Sought is a crystal among 10 crystals that contain sulfur whose density lies within 0.100 g/cm³ of 4.633 g/cm³. Calculations use rVV10 in the unnamed code, one candidate after another.

Already available for every candidate is its mean atomic mass:

| candidate | structure | mean atomic mass (u) |
|---|---|---|
| NbW2S6 | Cm | 72.5 |
| Nb4Te5S3 | Cm | 92.2 |
| Sc2Ge2S5 | P-3m1 | 43.9 |
| Pb4TeSeS2 | Pm | 137.4 |
| ScGeSnSbSeS4 | P3m1 | 62.8 |
| HfSn3S8 | P-3m1 | 65.9 |
| TiWTe2S2 | P3m1 | 91.8 |
| H2C9S2Br2N2 | P-1 | 21.3 |
| TeH2C6S2I2 | P-1 | 40.0 |
| Cu2C2SN2O | Pm | 28.4 |

Since earlier results for crystals that contain sulfur mostly pair a higher mean atomic mass with a higher density, this trend directs the search.

For TiWTe2S2, the first candidate, the calculation gives 6.627 g/cm³.

Too high. Next is Sc2Ge2S5, chosen for its lower mean atomic mass of 43.9 u, and it gives 3.409 g/cm³.

A straight line through the last two results puts the target at a mean atomic mass of about 62.1 u. Of the crystals left, ScGeSnSbSeS4 comes nearest (62.8 u) and gives 4.389 g/cm³.

The straight line through the last two points meets the target at a mean atomic mass near 67.5 u. The candidate closest to this is HfSn3S8 (65.9 u): 4.656 g/cm³.

Since this result meets the target within the tolerance, this crystal is the answer.